Mn2AsP (Pmn2_1): vary biaxial strain in the (001) plane until the maximum atomic spin moment is 1.585 μB (tolerance 0.020 μB). Calculated with PBEsol using Quantum ESPRESSO. Runs are available only at -3, -1.5, 0, +1.5 and +3 %.

First run at 0 % gives 1.526 μB.

Value too low. Probe at -1.5 % to find the direction: 1.459 μB.

Estimate by straight line: +1.3 %. Next run at +1.5 %: 1.598 μB.

That meets the tolerance. No further runs needed.

Summary of all runs above, oldest first:

```
strain (%)  max. spin moment of an atom (μB)
0                                      1.526
-1.5                                   1.459
1.5                                    1.598
```